We search among 11 crystals that contain vanadium for one whose formation energy equals −1.6094 eV/atom to within 0.0400 eV/atom. Each candidate is calculated in turn, using PBEsol in Quantum ESPRESSO. The table below lists, for each candidate, the mean nearest-neighbour distance obtained in earlier calculations.

| candidate | structure | mean nearest-neighbour distance (Å) |
|---|---|---|
| HfVN2 | Imm2 | 2.13 |
| VW2Si3Ge3 | I4mm | 2.59 |
| NbV4Mo | F-43m | 2.62 |
| VMoN2 | P3m1 | 2.09 |
| Ta5VN6 | P-6 | 2.06 |
| VCo6Si6 | P6/mmm | 2.33 |
| V2InTlO6 | R-3 | 1.77 |
| NbVMo2Se8 | P2/m | 2.48 |
| Ta2NbVS8 | Pmmm | 2.38 |
| ZrV2B6 | R-3m | 1.95 |
| NbV3Si3Ge | Pm | 2.53 |

Among crystals that contain vanadium, a larger mean nearest-neighbour distance has mostly gone together with a higher formation energy in earlier results, and the search uses this to decide which candidate to try. The first candidate is NbV3Si3Ge, and its formation energy comes out as −0.3497 eV/atom. Being above the target, the result points toward a smaller mean nearest-neighbour distance, so we calculate V2InTlO6 (1.77 Å) and find −1.6105 eV/atom. This is within the tolerance around the target of −1.6094 eV/atom, so the crystal sought has been found.